This section determines the strain along [0001] under uniaxial stress at which Ru (hcp) has a density of 12.27 g/cm³, within 0.03 g/cm³, using EAM in LAMMPS. Runs are restricted to -2, -1, 0, +1 and +2 %, and no intermediate settings can be computed.

With the first setting, -1 %, the value is 12.41 g/cm³. So far the value is too high. Since stretching a crystal usually lowers its density, the next setting lies on the side that corrects this, and 0 % gives 12.36 g/cm³. Drawing a straight line through the last two results puts the target near +1.8 %, so the next run is at +2 %. It gives 11.95 g/cm³.

The target lies between the results at 0 % and +2 %, so the next run is at +1 %, between them. It gives 12.25 g/cm³. The target of 12.27 g/cm³ is met within the tolerance, and no further runs are needed. About +0.82 % would give exactly 12.27 g/cm³, interpolating between the runs.

All runs described above are listed below in the order in which they were made.

```
strain (%)	density (g/cm³)
-1	12.41
0	12.36
2	11.95
1	12.25
```